# Tuning the transverse strain of YIr2Si2 (P4/nmm) through the strain along [001] under uniaxial stress

In this example we search for a value of the strain along [001] under uniaxial stress. At that value, the transverse strain of YIr2Si2 (P4/nmm) should be −0.4 %, give or take 0.1 %. We use r2SCAN in VASP for every run. Only the following settings can be chosen for a run: -2.4, -1.2, +1.2 and +2.4 %.

Our starting point is −1.2 %. There the calculation gives 0.4 %.

The current value is too high. Here the physics helps, since a crystal that is stretched in one direction usually shrinks across it. The next setting is therefore +1.2 %. It gives −0.4 %.

This value lies within the tolerance. The search ends after two runs.